Using r2SCAN in VASP 6.6.1, we searched for the share of Al replaced by Ga that brings the band gap of Al4SbAs3 (P-43m) to 0.735 eV, with a tolerance of 0.050 eV. All calculations start from structures that had previously been relaxed with PBE. Our runs are restricted to 0, 25, 50, 75 and 100 %, which means any answer must come from among these points.

We began at 100 % and obtained 0.154 eV. After the first run, made at an extreme of the range, came out too low, the direction of the search was fixed, and the following run at 75 % produced 0.502 eV.

The last two runs, joined by a straight line, point to about 58 %. At 50 %, the nearest setting we could use, the calculation gave 0.747 eV. This lies within the tolerance, so the search ended here after three runs.